Target: a net spin moment per atom of 0.622 μB for AlCo (C2/m), within 0.007 μB, reached by adjusting the thickness of a film with (001) faces. Method: r2SCAN, in the unnamed code. All calculations start from structures that were relaxed earlier with PBEsol. We can perform runs at 3.9, 7.8, 11.6 and 15.5 Å, but at no other settings.

A first calculation at 7.8 Å returns 0.551 μB. Since the result is too low and the direction of change is not yet known, a second setting, 15.5 Å, is tested. It gives 0.475 μB. The value moved away from the target. We therefore go to the other side, to 3.9 Å, and obtain 0.617 μB. With this the target of 0.622 μB is met within the tolerance, and the search is complete.